### Screening crystals of three elements by maximum zone-centre phonon frequency without LO shift

The task is to find, among 10 crystals of three elements, one whose maximum zone-centre phonon frequency without LO shift is 464 cm⁻¹ within 20 cm⁻¹. The maximum zone-centre phonon frequency without LO shift comes from PET-MAD-S 1.6+D3(BJ) calculations in UPET, run for one candidate at a time.

For each candidate, the bulk modulus from earlier calculations is as follows.

```
candidate          bulk modulus (GPa)
Al5As3P2 (I-4m2)                74.36
RbLaF4 (R-3m)                   48.53
LiBiCl4 (C2/m)                  17.26
Ga3In2Sb5 (I-4m2)               46.86
TaSbO5 (Pm)                    196.38
Zn7Se2S5 (I-4m2)                73.49
Sc4AlN5 (I4/mmm)               209.52
Zn2SeS (P-4m2)                  70.21
Sn4SeS7 (Pm)                    39.35
NbGaF8 (Cmmm)                   41.30
```

For crystals of three elements, earlier results link a higher bulk modulus to a higher maximum zone-centre phonon frequency without LO shift in most cases. This is used to pick the next candidate.

1. For LiBiCl4, the first candidate, the result is 269 cm⁻¹.
2. To bring the value up, the next candidate has a higher bulk modulus: Zn2SeS (70.21 GPa). The result is 290 cm⁻¹.
3. The result is below the target, so I moved to a crystal with a higher bulk modulus, namely Al5As3P2 at 74.36 GPa. It gives 460 cm⁻¹.

The value is acceptably close to 464 cm⁻¹, which makes this crystal the answer.